Which of 13 crystals of two elements has an electronic permittivity of 5.637, within 0.200? The electronic permittivity is calculated with PBE+D3(BJ) in the unnamed code, one candidate at a time. Listed below is the minimum direct gap for each candidate, taken from earlier calculations.

```
candidate,structure,minimum direct gap (eV)
MgCl2,R-3m,5.56
TaF5,I4/m,5.18
HfCl4,C2/c,3.89
MoS2,P6_3/mmc,1.70
AuBr,I4_1/amd,1.73
TiCl4,C2/c,2.46
SbI3,R-3,2.02
AsF5,I4/m,3.99
BiF5,I4/m,2.34
GaS,P6_3mc,1.63
SnF4,I4/mmm,3.44
HfO2,P4_2/nmc,4.74
AlBr3,C2/m,3.68
```

The choice is guided by earlier results for crystals of two elements: where the minimum direct gap is larger, the electronic permittivity is mostly lower.

Starting with AlBr3 gives 3.792.

Below target, so the search moves to a smaller minimum direct gap: TiCl4 at 2.46 eV gives 3.980.

Since the result falls short of the target, AuBr follows, with a smaller minimum direct gap of 1.73 eV, and yields 5.659.

The search ends here, after three runs: this crystal meets the target, 5.637.